Target: a minimum direct gap of 2.45 eV, within 0.10 eV. Candidates: 8 films with (110) faces that contain oxygen. Each is calculated in turn with PBEsol in SIESTA.

From earlier calculations, the candidates have the following values of mean nearest-neighbour distance.

```
candidate     crystal structure                     film  mean nearest-neighbour distance (Å)
Si4SO7(110)                   –   12 Å, S at the surface                                1.661
SiO2(110)                     –   12 Å, O at the surface                                1.616
CaSO4(110)                F-43m                    6.0 Å                                1.619
ZnO(110)            zinc blende                    8.1 Å                                1.924
MgZnO2(110)              P4/mmm                    6.3 Å                                2.108
CdPdO2(110)                Pmna                    7.0 Å                                2.022
BiVO4(110)             I4_1/amd                   10.3 Å                                1.818
Si4SeO7(110)                  –  12 Å, Se at the surface                                1.673
```

For films with (110) faces that contain oxygen, earlier results indicate that the minimum direct gap is mostly smaller where the mean nearest-neighbour distance is larger. The search uses this to decide which candidate to try. Run 1 is Si4SeO7(110). Its minimum direct gap comes out as 2.63 eV. This is too high. The next candidate is BiVO4(110), whose mean nearest-neighbour distance is larger, at 1.818 Å. It gives 2.43 eV. This is the crystal searched for. The search ends.